Searching crystals that contain molybdenum for the desired formation energy

This section follows a search through 13 crystals that contain molybdenum for a formation energy of -0.7281 eV/atom, with a tolerance of 0.0400 eV/atom, where each candidate was calculated in turn with r2SCAN in the unnamed plane-wave code. Known from earlier work, the mean nearest-neighbour distance of each candidate appears in the table below.

\begin{tabular}{lr}
\hline
candidate & mean nearest-neighbour distance (Å) \\
\hline
NbNiWMo (F-43m) & 2.6955 \\
Cr3MoO12 (Pmm2) & 1.6816 \\
TaW2Mo2C5 (P-6m2) & 2.1943 \\
RhIrMo6 (P-4m2) & 2.5517 \\
TaCu5RhMo (Cm) & 2.5503 \\
ZrTaWMoSi8 (P2) & 2.5231 \\
W2MoSi4Ge2 (Fmm2) & 2.5993 \\
Ti3Mo3C2N4 (P-3m1) & 2.1613 \\
NbMoSi (P3m1) & 2.4998 \\
Mo5Ge3 (P6\_3/mcm) & 2.5472 \\
TaMoAsC (P3m1) & 2.3299 \\
TiVMo2N4 (P3m1) & 2.1138 \\
TiMoSi (P3m1) & 2.5146 \\
\hline
\end{tabular}

For crystals that contain molybdenum, previous results indicate that the formation energy is mostly higher when the mean nearest-neighbour distance is larger, and the search made use of this.

The search begins with NbNiWMo, which gives a formation energy of 0.1329 eV/atom. The value is too high, which points to a crystal with a smaller mean nearest-neighbour distance, and TaW2Mo2C5, whose mean nearest-neighbour distance is 2.1943 Å, yields -0.2405 eV/atom. To bring the value down, the search moves to a smaller mean nearest-neighbour distance and takes Ti3Mo3C2N4 (2.1613 Å), which gives -0.7039 eV/atom. This crystal meets the target within the tolerance and ends the search.